We seek, among 11 crystals of three elements, one whose maximum zone-centre phonon frequency without LO shift is 739 cm⁻¹ within 20 cm⁻¹, calculating the maximum zone-centre phonon frequency without LO shift of one candidate at a time with MACE-MPA-0 in MACE 0.3.16.

Candidates and their known mean atomic mass:

| candidate | structure | mean atomic mass (u) |
|---|---|---|
| Ag3Au3Sn2 | Amm2 | 143.99 |
| CoNiB2 | C2/m | 34.81 |
| Si5Ge5Pb2 | P3m1 | 76.50 |
| AlGaO3 | cubic perovskite | 28.94 |
| Au8SO3 | P-42m | 137.98 |
| In2AsP | I-42d | 83.88 |
| Ni2CuRu | R3m | 70.50 |
| TaAl3Rh2 | P4mm | 77.95 |
| TaNbC | P3m1 | 95.29 |
| InAlN2 | P4/mmm | 42.45 |
| Fe2Pd3Pt3 | P4mm | 127.02 |

Earlier results for crystals of three elements show that those with a higher mean atomic mass mostly have a lower maximum zone-centre phonon frequency without LO shift. This guides the choice among the candidates.

Starting with Fe2Pd3Pt3, the maximum zone-centre phonon frequency without LO shift comes out as 206 cm⁻¹. Below the target, so the choice moves to a lower mean atomic mass. AlGaO3 (28.94 u) gives 753 cm⁻¹. This meets the target of 739 cm⁻¹, so the search ends with this crystal.